There are 12 films that contain zirconium to choose from. We want one whose density of states near the Fermi level is 0.812 states/eV per atom, to within 0.030 states/eV per atom. The density of states near the Fermi level is calculated for each candidate in turn, with VASP at the PBEsol level. The mean nearest-neighbour distance of every candidate is already known from earlier calculations. Here they are.

```
candidate        crystal structure                     film  mean nearest-neighbour distance (Å)
ZrCuSn2(100)                P4/nmm                    6.2 Å                               2.7789
ZrCoNiSi2(100)               I-4m2                    7.4 Å                               2.3085
ZrWSi(010)                    Ima2                    9.4 Å                               2.5612
Zr4CuAg(100)                  C2/m                    5.7 Å                               2.7902
ZrTiSi4(110)                  C2/m                    7.0 Å                               2.4708
LuZrHf2(11-20)               P-6m2                    6.4 Å                               3.0080
Sc2Zr3(0001)                     –  13 Å, Sc at the surface                               3.0933
ZrHfN2(001)               I4_1/amd                    9.0 Å                               2.1916
ZrAlNi(10-10)                P-62m                    5.9 Å                               2.5128
Zr2TiTaSi4(100)                  –   7 Å, Ta at the surface                               2.4951
ZrHf2TiN4(010)                C2/m                    4.7 Å                               2.1449
ZrMoP2(010)                   Imm2                    6.8 Å                               2.4871
```

Earlier results for films that contain zirconium show a trend. Those with a larger mean nearest-neighbour distance mostly have a higher density of states near the Fermi level. We use this to guide the choice. First up is ZrTiSi4(110), with a density of states near the Fermi level of 0.468 states/eV per atom. Too low. We move to a larger mean nearest-neighbour distance and try ZrCuSn2(100) (2.7789 Å). The result is 0.828 states/eV per atom. This crystal matches the target within the tolerance. The search is done.